# Search for a given maximum zone-centre phonon frequency without LO shift in crystals of space group P-6m2

Which of 16 crystals of space group P-6m2 reaches a maximum zone-centre phonon frequency without LO shift of 662 cm⁻¹, within 20 cm⁻¹? PBEsol calculations in VASP 6.6.1 test one candidate at a time. Known mean atomic mass of the candidates:

```
candidate   mean atomic mass (u)
Sc3InN4                    38.21
BaInPt                    149.08
InCu2Sn                    90.16
Sc5InN6                    35.30
YAlN2                      35.98
Ti2SeS                     51.69
ZrSiO4                     30.55
CuRh3                      93.07
Fe2SeS                     55.68
LaScIn2O6                  50.95
CaLiAs                     40.65
RbGe2AsBr2                 77.58
Al3Cd                      48.34
K2Be2SbAs                  48.82
NaSr2AsCl2                 57.34
WMo2C3                     68.63
```

For crystals of space group P-6m2, earlier results suggest that the maximum zone-centre phonon frequency without LO shift is mostly lower where the mean atomic mass is higher, so the choice follows the mean atomic mass.

The search starts with Fe2SeS, which gives 329 cm⁻¹. Since the result falls short of the target, the next candidate is chosen with a lower mean atomic mass. This is ZrSiO4, with a mean atomic mass of 30.55 u, and its calculation yields 1174 cm⁻¹. A straight line through the two latest results reaches the target at a mean atomic mass of about 45.78 u. Next is Al3Cd, the closest left at 48.34 u, giving 306 cm⁻¹. From the last two results, a straight line points to a mean atomic mass near 41.04 u. CaLiAs is nearest among those left, with 40.65 u, and gives 458 cm⁻¹. The result is too low. Next comes YAlN2, whose mean atomic mass is lower (35.98 u). It gives 651 cm⁻¹. YAlN2 meets the target with 651 cm⁻¹, after five runs.